**Finding the share of Sb replaced by As at which AlGa2In2Sb5 (Cm) reaches a target longitudinal speed of sound**

To find the share of Sb replaced by As that gives AlGa2In2Sb5 (Cm) a longitudinal speed of sound of 4.36 km/s (within 0.03 km/s), I ran a series of MACE-MPA-0 calculations in MACE 0.3.16. Runs can be set up at 0, 40, 60, 80 and 100 %, but not at any setting other than these.

I started at 80 %, which gives 4.20 km/s. Since the result is too low and a single run cannot tell the direction, I checked 100 % as well. The result there is 4.34 km/s. That falls within the tolerance around the target, which ends the search.